### Shear strain between [010] and [100] as a means of setting the mean nearest-neighbour distance of AgMo (Cmmm)

Using GPAW 26.7.0 at the PBEsol level, we search for the shear strain between [010] and [100] at which AgMo (Cmmm) attains a mean nearest-neighbour distance of 2.6047 Å, to within 0.0010 Å. No settings other than 0, +0.75, +1.5 and +2.25 % were included in the calculations.

A first run is performed at 0 % and gives 2.6335 Å. The starting setting lay at the end of the available range and produced a value that was too high. Only settings on one side are thus admissible, and +0.75 %, tested next, gives 2.6238 Å.

A linear estimate based on the last two runs places the target near +2.23 %. The closest setting available is +2.25 %, which yields 2.6044 Å. This value meets the target within the tolerance, and no further calculations are required.